Share of V replaced by Cr as a control on the lattice parameter a of V (bcc)

We want the lattice parameter a of V (bcc) at 2.88 Å, within 0.01 Å. Calculations with PET-OMAD-S in UPET 0.3.1 tell us which share of V replaced by Cr achieves this. We treat the settings as a discrete list: 0, 25, 50, 75 and 100 %. A run at any value outside this list is not possible.

The first run, at 0 %, gives 2.96 Å. Our first choice is the setting at one end of the range, and the result is too high. Only one side is left to search. We continue with 50 %, which gives 2.88 Å. This result meets the target within the tolerance, and the search ends.